Finding the biaxial strain in the (001) plane that gives ZnSn3O4 (Pmm2) a chosen band gap

The aim is to find the biaxial strain in the (001) plane for which ZnSn3O4 (Pmm2) has a band gap of 0.50 eV, with a tolerance of 0.01 eV. Each run is a calculation with PBE+D3(BJ) in SIESTA. Results can be looked up for the settings -2.25, -1.5, -0.75 and 0 %, but not for any intermediate setting.

A first calculation at 0 % yields 0.68 eV.

The first run was made at an extreme setting, and the result was above the target. Only one side of the range is left to try. With -0.75 % the value is 0.60 eV.

The last two runs, joined by a straight line, point to about -1.69 %. The nearest available setting is -1.5 %. It gives 0.50 eV.

Since this is within the tolerance, the search is complete.